## Searching crystals of space group Fddd for a target volume per atom

One candidate at a time, PBE+U calculations in VASP give the volume per atom of 13 crystals of space group Fddd, until one reaches 15.38 Å³ within 0.30 Å³. The mean atomic mass of each candidate is already known and listed below.

```
candidate    mean atomic mass (u)
Na2CrO3                        24
Na4Mn2O5                       26
Li3Mn2AuO4                     39
CaCr2As2O10                    30
LiMnO2                         23
NaMnTlO3                       55
Li3Ni2AuO4                     40
Eu2AgGe3                      105
V2HgPt2O8                      63
EuCu2P4                        58
Mn2CdP2O10                     30
MnCr2As2O10                    31
Mn2ZnO4                        34
```

The choice of candidate follows a pattern seen earlier for crystals of space group Fddd. Where the mean atomic mass is higher, the volume per atom is mostly larger as well.

The calculation for Li3Mn2AuO4, the first candidate, gives 12.32 Å³. Since the value falls short of the target, V2HgPt2O8 follows, with a higher mean atomic mass of 63 u. It yields 14.50 Å³. To raise the result, we choose Eu2AgGe3, whose mean atomic mass of 105 u is higher. The calculation gives 25.16 Å³. No crystal meeting the condition was found in three runs. Taken together with the guiding rule, the results narrow the wanted mean atomic mass to the interval between 63 u and 105 u. The untried candidates all lie outside it, so the search ends. The closest value obtained was 14.50 Å³, for V2HgPt2O8.